**Screening crystals of the Cu3Au type for a given elastic constant C11**

The elastic constant C11 of 12 crystals of the Cu3Au type is calculated one candidate after another with PET-OMAD-S in UPET 0.3.1, until one is within 7 GPa of 532 GPa.

The following table gives the volume per atom of every candidate. These values come from earlier calculations.

| candidate | volume per atom (Å³) |
|---|---|
| ScGa3 | 16.55 |
| Au3Pd | 16.26 |
| LaBi3 | 30.55 |
| Pt3Sn | 16.04 |
| ScAl3 | 16.86 |
| LiGa3 | 15.86 |
| ScIn3 | 21.99 |
| Pd3Sn | 15.67 |
| Zn3Sb | 17.97 |
| NiW3 | 14.42 |
| VIr3 | 13.65 |
| YPt3 | 16.73 |

The choice was guided by earlier results for crystals of the Cu3Au type, in which a larger volume per atom mostly comes with a lower elastic constant C11. ScGa3 is calculated first. Its elastic constant C11 is 134 GPa. Because the result is too low, NiW3 is calculated next, as its volume per atom of 14.42 Å³ is smaller. It gives 262 GPa. Since the value is too low, the next candidate should have a smaller volume per atom. VIr3 (13.65 Å³) is chosen and gives 529 GPa. This crystal is therefore the one that was looked for.